### Which strain along [110] under uniaxial stress gives BaSrHfSnO6 (F-43m) the wanted band gap

We search for the strain along [110] under uniaxial stress that brings the band gap of BaSrHfSnO6 (F-43m) to 3.93 eV, with a tolerance of 0.01 eV. Each run uses PBEsol in VASP 6.6.1. The calculations can be set up for the following settings and no others: -0.75, 0, +0.75 and +1.5 %.

The search begins at 0 %, with a result of 4.05 eV.

The result exceeds the target. A second run at +1.5 % is needed to see the trend, and it yields 3.93 eV.

The deviation from the target of 3.93 eV is within the tolerance, so no further runs are needed.